## Selection of a candidate from films that contain magnesium on the basis of surface energy

We sought, among 13 films that contain magnesium, a crystal with a surface energy of 0.6 J/m², within 0.1 J/m². The surface energy was calculated for one candidate at a time with CHGNet 0.3.0 in the chgnet package.

For reference, the values of mean nearest-neighbour distance obtained in earlier calculations are summarised below for all candidates.

<table>
<tr><th>candidate</th><th>crystal structure</th><th>film</th><th>mean nearest-neighbour distance (Å)</th></tr>
<tr><td>MgSnO3(11-20)</td><td>R-3</td><td>10.7 Å</td><td>2.0348</td></tr>
<tr><td>Mg5Te3Se2(100)</td><td>C2/m</td><td>9.2 Å</td><td>2.7600</td></tr>
<tr><td>MgAg3(111)</td><td>Cu3Au type</td><td>7.2 Å</td><td>2.9134</td></tr>
<tr><td>MgZnSe2(110)</td><td>P4/mmm</td><td>13.6 Å</td><td>2.6231</td></tr>
<tr><td>Mg2Au3(0001)</td><td>P-3m1</td><td>11.2 Å</td><td>2.7433</td></tr>
<tr><td>MgGeP2(110)</td><td>I-42d</td><td>8.2 Å</td><td>2.3560</td></tr>
<tr><td>MgZn3O4(010)</td><td>Amm2</td><td>7.9 Å</td><td>1.9198</td></tr>
<tr><td>MgCdHg3S5(100)</td><td>Imm2</td><td>4.1 Å</td><td>2.4519</td></tr>
<tr><td>MgZnO2(110)</td><td>P4/mmm</td><td>12.7 Å</td><td>2.1234</td></tr>
<tr><td>Mg2Zn2CdTe5(010)</td><td>Imm2</td><td>8.9 Å</td><td>2.6857</td></tr>
<tr><td>Sr2MgWO6(100)</td><td>I4/m</td><td>8.2 Å</td><td>2.0070</td></tr>
<tr><td>Mg4PBr5(10-10)</td><td>P-62m</td><td>20.4 Å</td><td>2.5920</td></tr>
<tr><td>MgSiO3(001)</td><td>Pnma</td><td>7.2 Å</td><td>1.8243</td></tr>
</table>

Earlier results for films that contain magnesium show that those with a larger mean nearest-neighbour distance mostly have a lower surface energy, and this trend was used to guide the choice of candidates. We began with MgCdHg3S5(100), obtaining a surface energy of 0.1 J/m². Since the result is too low, a candidate with a smaller mean nearest-neighbour distance was selected, namely MgSnO3(11-20) (2.0348 Å), which gives 1.2 J/m². The last two results, connected by a straight line, point to a mean nearest-neighbour distance of around 2.2623 Å. Of those remaining, MgGeP2(110) lies nearest at 2.3560 Å and yields 0.5 J/m². This crystal meets the requirement, and no further candidates were examined.